Tuning the volume per atom of YNbO4 (C2/c) by strain along [100] under uniaxial stress

For YNbO4 (C2/c), the strain along [100] under uniaxial stress is sought at which the volume per atom equals 12.482 Å³ within 0.006 Å³. All runs use MACE-MPA-0+D3(BJ) in MACE 0.3.16. The data cover the settings -2.4, -1.6, -0.8 and 0 % and no others.

At 0 %, the starting point, the result is 12.592 Å³. So far the result is too high, and stretching a crystal usually gives it more volume. The search therefore moves to −0.8 %, which gives 12.556 Å³.

On a straight line through the previous two results the target falls at about −2.44 %. Running at −2.4 %, the nearest setting, gives 12.482 Å³. With that, the result lies within the tolerance, and the search stops after three runs.